The question is at which biaxial strain in the (0001) plane the strain normal to the plane of Hf3Se5S (R3) comes to -0.433 %, within 0.040 %. It was answered by calculations with r2SCAN+D3(BJ) using VASP. The settings available for the runs are limited to -1, -0.5, +0.5 and +1 %.

A first run was made at -1 % and gave 0.436 %. Because a crystal that is stretched in a plane usually gets thinner across it, a value that is too high indicates on which side the next setting should lie. Accordingly, -0.5 % was tried, with a result of 0.230 %.

A straight line through the last two runs reaches the target at about +1.11 %. The nearest available setting, +1 %, gave -0.444 %. The value agrees with the target of -0.433 % within the tolerance, and the search was therefore stopped after three runs.

The runs described above are listed in the following table in the order in which they were performed.

```
strain (%)	normal strain (%)
-1	0.436
-0.5	0.230
1	-0.444
```